We want the biaxial strain in the (10-10) plane at which K2BiSbO6 (R3) has a volume per atom of 15.94 Å³, to within 0.04 Å³, and we find it with PBEsol calculations in SIESTA. The choice is limited to the settings that can actually be calculated, namely -4.5, -3, -1.5 and 0 %.

At 0 %, the first calculation comes out at 16.54 Å³. The value so far is too high. Since stretching a crystal usually gives it more volume, the next setting to try is -1.5 %, which gives 16.23 Å³. A straight line through the last two runs reaches the target at about -2.9 %. The nearest available setting is -3 %, which gives 15.93 Å³. This meets the target of 15.94 Å³ within the tolerance, so no further runs are needed. In all, the search took three runs.